Using RPBE in PySCF, we look for the biaxial strain in the (001) plane that brings the band gap of GaBAs2 (P-4m2) to 0.27 eV, allowing a tolerance of 0.02 eV. Before these calculations, the crystal structures had been relaxed with PBEsol. It should be kept in mind that the calculations were restricted to -1, 0, +1 and +2 %.

A first calculation at 0 % gives a value of 0.42 eV.

Being above the target, this result calls for a second run to fix the direction. At +1 %, the value is 0.56 eV.

Fitting a straight line to the last two results gives an estimate of about -1.1 %. The nearest available choice is -1 %, where the calculation returns 0.27 eV.

The value falls within the tolerance, and the search stops here, having used three runs.